The question was which of 8 crystals that contain aluminium reaches a minimum direct gap of 1.7 eV within 0.1 eV, and we answered it by calculating one candidate at a time with vdW-DF in SIESTA. The table below lists the mean nearest-neighbour distance of each candidate, as known from earlier calculations.

```
candidate  structure  mean nearest-neighbour distance (Å)
NbAlO4         P-4m2                               1.9244
ScAl3O6           R3                               1.9124
AlB3N4         P-43m                               1.6594
ScAlGa2N4        R3m                               2.1536
Al4C3           R-3m                               1.9913
LaAlO3        I4/mcm                               2.0680
Sc3AlGaN5         Cm                               2.1647
Al2O3            R-3                               1.8714
```

In earlier results for crystals that contain aluminium, the minimum direct gap was mostly smaller where the mean nearest-neighbour distance was larger. The search uses this as a guide. For AlB3N4, the first candidate, the minimum direct gap is 4.0 eV. The value is above the target, and the next candidate therefore has a larger mean nearest-neighbour distance. For ScAl3O6, with 1.9124 Å, the result is 5.1 eV. The outcome for ScAl3O6 runs against the rule of thumb, showing that the mean nearest-neighbour distance does not account for everything. The search continued. Since the result is too high, we chose ScAlGa2N4, whose mean nearest-neighbour distance is larger at 2.1536 Å, and obtained 2.0 eV. Too high, so a larger mean nearest-neighbour distance was needed next. Sc3AlGaN5, with a mean nearest-neighbour distance of 2.1647 Å, yields 1.6 eV. That is close enough to the target, 1.7 eV, and the search ends with this crystal after four runs.